Which of 8 crystals of space group P-43m has a band gap of 2.661 eV, within 0.100 eV? The band gap is calculated with PBE in VASP, one candidate at a time.

Each candidate comes with a known mean atomic mass:

```
candidate      mean atomic mass (u)
Na3CuBr4                      56.52
ZnCd3O4                       58.33
Na3CuI4                       80.01
Na3CuCl4                      34.29
In4As3N                       87.26
Na3LiCl4                      27.21
GaIn3P4                       67.26
V3MnFe4Co4Si4                 48.70
```

Earlier results for crystals of space group P-43m show that those with a higher mean atomic mass mostly have a smaller band gap, and this guides the choice.

ZnCd3O4 comes first. Its band gap is 0.000 eV. The result is too low. Next is Na3LiCl4, whose mean atomic mass is lower at 27.21 u, and it gives 4.980 eV. Linear estimate from the last two results: a mean atomic mass of about 41.70 u. The closest remaining candidate is V3MnFe4Co4Si4, at 48.70 u, giving 0.000 eV. A straight line through the last two results puts the target at a mean atomic mass of about 37.22 u. Of those left, Na3CuCl4 comes nearest (34.29 u), and it gives 1.793 eV. After four runs, the search ends without a match. The results and the search rule point to a mean atomic mass between 27.21 u and 34.29 u, and none of the remaining untried candidates lies in that range. The closest was Na3CuCl4, with 1.793 eV.